The task is to find the strain along [1-100] under uniaxial stress that puts the mean nearest-neighbour distance of BN (P-6m2) at 1.452 Å, with a tolerance of 0.001 Å. We calculate with GFN1-xTB, using tblite. The available settings are 0, +1, +2 and +3 %. There are no runs at any other setting.

At 0 %, the result is 1.446 Å. The value so far is too low. Since stretching a crystal usually moves its atoms apart, the next setting to try is +1 %, on the side that this points to. It gives 1.449 Å.

On a straight line through the last two results, the target sits at about +2.0 %. At +2 %, the nearest setting, we get 1.452 Å. Inside the tolerance. The search finishes after three runs.